The question here is at which biaxial strain in the (0001) plane the volume per atom of In4SbAs2P (R3m) reaches 29.8 Å³, within 0.1 Å³. I answered it with PBE calculations in VASP. Only a fixed set of settings could be run, namely -2.25, -1.5, -0.75 and 0 %.

I began at 0 %, which gave 30.5 Å³. It is known that stretching a crystal usually gives it more volume. Because the current value was too high, this pointed to -1.5 % as the next setting, and the run there gave 29.8 Å³. The result meets the target of 29.8 Å³ within the tolerance, which ended the search after two runs.